Aim: the strain along [11-20] under uniaxial stress that brings the volume per atom of Ni2SbAs (P-6m2) to 15.43 Å³, within 0.01 Å³. Method: PBEsol in VASP. My calculations are restricted to the settings -1.5, 0, +1.5 and +3 %, so I cannot evaluate any value in between.

My first calculation is at 0 %, with a result of 15.40 Å³.
The result so far is too low. Since stretching a crystal usually gives it more volume, I move to +3 %, which gives 15.54 Å³.
The target lies between the results at 0 % and +3 %, so I run at +1.5 %, which lies between them. It gives 15.47 Å³.
The search ends without a match. Neighbouring settings 0 % and +1.5 % bracket the target of 15.43 Å³, yet both results stay outside the tolerance. I record 0 % as the closest, with 15.40 Å³, and note that linear interpolation puts the target at about +0.6 %.

The following table records each of the runs above, in the order in which they were made.

| strain (%) | volume per atom (Å³) |
|---|---|
| 0 | 15.40 |
| 3 | 15.54 |
| 1.5 | 15.47 |